# Which pressure gives Rb2AgBiCl6 (P4/mmm) the wanted density

The task was to set the pressure so that Rb2AgBiCl6 (P4/mmm) had a density of 3.72 g/cm³, within 0.04 g/cm³. Calculations with PBE in SIESTA 5.4.2 answered it. The answer had to come from runs at 0, 2, 4 and 8 GPa. Those were the only settings allowed.

A first run at 0 GPa came out at 3.40 g/cm³. The current value was too low. The next step followed from the fact that pressure raises the density. We chose 4 GPa. It gave 3.93 g/cm³. From the last two runs, a straight line gave about 2.4 GPa. We took 2 GPa, the closest available. It gave 3.71 g/cm³. The target was 3.72 g/cm³, and this result fell within the tolerance. The search ended.